We look for the biaxial strain in the (0001) plane at which TiAsCl (P3m1) has a density of 4.179 g/cm³, within 0.010 g/cm³, using PBE+D3(BJ) in GPAW 26.7.0. Keep in mind that runs can be done only at 0, +1, +2 and +3 %.

The search begins with a run at 0 %, which gives 4.306 g/cm³.

The value so far is too high. Since stretching a crystal usually lowers its density, the next run uses +1 %, which gives 4.239 g/cm³.

A straight line through the two latest results hits the target at about +1.9 %. The closest setting is +2 %, with a result of 4.176 g/cm³.

The result lies within the tolerance, and the search is done after three runs.